# Finding the biaxial strain in the (001) plane that gives ZrHfTi2O8 (C222) a target density

We look for the biaxial strain in the (001) plane at which ZrHfTi2O8 (C222) has a density of 5.327 g/cm³, within 0.006 g/cm³, and run PBEsol+U calculations in the unnamed plane-wave code to find it. Runs exist only at the following settings: -1.5, -0.75, 0, +0.75 and +1.5 %.

At +0.75 %, the first calculation yields 5.306 g/cm³. The current value is too low, and stretching a crystal usually lowers its density. The search therefore continues with -0.75 %, where it finds 5.371 g/cm³.

A linear estimate from the last two runs puts the target near +0.27 %. We run at 0 %, the closest setting available, and obtain 5.338 g/cm³. No setting meets the target. The results at 0 % and +0.75 %, two neighbouring settings, bracket 5.327 g/cm³, but neither lies within the tolerance. The closest is 0 %, with 5.338 g/cm³, and a straight line between the two results reaches the target at about +0.26 %.